At which strain along [001] under uniaxial stress does the volume per atom of Cu2AgSn (Pm) come to 15.96 Å³, within 0.01 Å³? We answer this with calculations using r2SCAN in VASP. Calculations were possible only at 0, +1.2, +2.4 and +3.6 %.

The search begins at 0 %, with a result of 15.78 Å³.

The value so far is too low. Since stretching a crystal usually gives it more volume, the next setting should lie on the side that corrects this, so we try +1.2 %, which gives 15.84 Å³.

The straight line through the last two points meets the target at roughly +3.6 %. At +3.6 %, the closest available setting, the result is 15.96 Å³.

The result is within the tolerance, so the search is complete after three runs in total.